At which pressure does the lattice parameter a of Co3NiSi8 (R-3m) reach 3.727 Å, within 0.006 Å? Calculations with PBE in Quantum ESPRESSO answer this. The available settings are 0, 5, 10 and 20 GPa. Runs at other settings are not possible.

A first run at 0 GPa yields 3.794 Å. The value is too high, and pressure usually shortens the lattice parameters. The next setting is therefore 10 GPa, with a result of 3.730 Å. That is close enough to 3.727 Å, and no further runs are made.